# Searching among crystals of three elements for a chosen Debye temperature

Which of 12 crystals of three elements has a Debye temperature of 410.0 K, to within 10.0 K? To find out, the Debye temperature is calculated for one candidate at a time with PBEsol in the unnamed code.

Previous calculations supply the volume per atom of all the candidates, gathered in the table below.

```
candidate  structure  volume per atom (Å³)
BaZrS3          Pnma                  23.5
Hf3AlC          Cmcm                  17.0
Mn2TeSe         C222                  25.6
TaMoC2          Pmm2                  10.7
GaBP2            R3m                  15.6
Zn3SeS2         Imm2                  20.2
NbWMo2         F-43m                  15.9
Al3PtRu2      P4/mmm                  13.5
AlGa4Co5      P4/mmm                  11.4
NbSiC2           R3m                  12.1
Mo2SbP         P-6m2                  16.5
TiIrO4          Cmmm                  10.5
```

For crystals of three elements, past results indicate that the volume per atom and the Debye temperature tend to move in opposite directions. A larger volume per atom therefore points to a lower Debye temperature, which informs the next choice. The search opens with BaZrS3, and the result is 303.5 K. Since the value is below the target, a crystal with a smaller volume per atom comes next. Zn3SeS2, whose volume per atom is 20.2 Å³, yields 323.9 K. The last result is too low. Going to a smaller volume per atom means Hf3AlC, with 17.0 Å³, and its result is 389.3 K. A straight line through the last two points suggests a volume per atom near 16.0 Å³. Of those left, NbWMo2 (15.9 Å³) comes closest, and yields 410.6 K. That settles it: this is the crystal that meets the target of 410.0 K.